Matching a target volume per atom within crystals that contain europium

The aim is to find, among 10 crystals that contain europium, a crystal whose volume per atom is within 0.7 Å³ of 20.8 Å³. Each candidate is calculated in turn with PBEsol in the unnamed plane-wave code.

Each candidate's mean atomic mass, already known, is listed in the table.

```
candidate             mean atomic mass (u)
KEuHfNbO6 (P4_2/mmc)                  55.8
EuPb3 (P4/mmm)                       193.4
KEuZn5Pd5 (Cmm2)                      87.5
EuCd2As2 (P-3m1)                     105.3
EuGaO3 (C2/m)                         53.9
Eu3Zn6AsP5 (P31m)                     71.9
Eu3In2O5F2 (I4/mmm)                   67.0
Eu6InAg (P-6m2)                      141.8
Ca2Eu2As2O (I4/mmm)                   78.6
EuIn2Bi2 (P-3m1)                     159.9
```

Earlier results for crystals that contain europium show that those with a higher mean atomic mass mostly have a larger volume per atom, which guides the choice.

We start with Eu3In2O5F2, whose volume per atom comes out as 15.4 Å³. The value falls short of the target, so KEuZn5Pd5, with a higher mean atomic mass of 87.5 u, comes next and gives 17.6 Å³. A straight line through the last two points gives a mean atomic mass of about 117.3 u. We take EuCd2As2, whose mean atomic mass of 105.3 u is nearest among those left, and obtain 23.9 Å³. The search ended with no match. The guiding rule and the results so far place the mean atomic mass of the wanted crystal between 87.5 u and 105.3 u. No untried candidate lies in this interval. Closest result: EuCd2As2, with 23.9 Å³.